PBEsol calculations in the unnamed code are used to find the biaxial strain in the (001) plane at which the density of AlGa5P6 (C222) equals 3.754 g/cm³ to within 0.010 g/cm³. Runs are available at -2.4, -1.2, 0, +1.2 and +2.4 % and at no other settings.

The search opens with a run at 0 %, which gives 3.851 g/cm³. The value obtained so far is too high. Since stretching a crystal usually lowers its density, the next run uses +2.4 %, which gives 3.757 g/cm³. That is within the tolerance, and the search stops here, after two runs in total.